Goal for GaP (wurtzite): find the strain along [11-20] under uniaxial stress at which its band gap reaches 1.82 eV, within 0.01 eV. We calculate this with G0W0@LDA in ABINIT. Structures come from an earlier relaxation with PBEsol. The available settings are limited to 0, +0.8, +1.6 and +2.4 %, and the answer must be sought among these.

We started at 0 % and got 2.10 eV. Since the first run already used an extreme setting and its value was too high, the search can only move one way. +0.8 % is next and gives 2.01 eV. Drawing a straight line through the last two points puts the target near +2.49 %. So next is +2.4 %: 1.82 eV. That is within the tolerance, so the search stops here after three runs.